The task is to find the biaxial strain in the (11-20) plane at which WMoN2 (P-3m1) has a density of 12.60 g/cm³, to within 0.03 g/cm³. The calculations use PBEsol in VASP. Only -2, -1, 0, +1 and +2 % can be chosen as settings for a run.

We begin with 0 %, which gives 12.92 g/cm³.

So far the result is too high. We know that stretching a crystal usually lowers its density, and this tells us which side to move to. The next setting is +2 %, and it gives 12.60 g/cm³.

This is close enough to 12.60 g/cm³, so the search is complete after two runs.